The aim is to find, among 12 crystals of space group P4/mmm, a crystal whose maximum atomic spin moment is 2.910 μB within 0.100 μB. We calculate one candidate after another, using PBE in GPAW 26.7.0. The table below gives the mean nearest-neighbour distance for each candidate, as obtained in earlier calculations.

| candidate | mean nearest-neighbour distance (Å) |
|---|---|
| NbCrSiC | 2.2903 |
| Fe5Co2Ni2Pd | 2.4852 |
| Sr2TiRuO6 | 2.1197 |
| MnCrTl2Cl6 | 2.6924 |
| SrCoSO2 | 2.2115 |
| CoNi2Pd | 2.5027 |
| TiFe2Mo | 2.5804 |
| TiVPb2O6 | 2.1275 |
| CaFeCO2 | 2.0526 |
| FeCo7 | 2.4797 |
| RbLaRu2O6 | 2.1268 |
| Fe2PdPt | 2.6936 |

Among crystals of space group P4/mmm, a larger mean nearest-neighbour distance has mostly gone together with a larger maximum atomic spin moment in earlier results. This helps us decide which candidate to try. Our first choice is FeCo7. Its maximum atomic spin moment is 2.546 μB. That is too low, so next comes a crystal with a larger mean nearest-neighbour distance: TiFe2Mo, whose mean nearest-neighbour distance is 2.5804 Å. It gives 1.273 μB. TiFe2Mo takes us further from the target, which the rule of thumb does not predict. The mean nearest-neighbour distance alone does not decide the outcome, so the search goes on. To bring the result up, we choose Fe2PdPt, whose mean nearest-neighbour distance is larger at 2.6936 Å. The calculation gives 2.918 μB. With this result inside the tolerance, the search has found its crystal after three runs.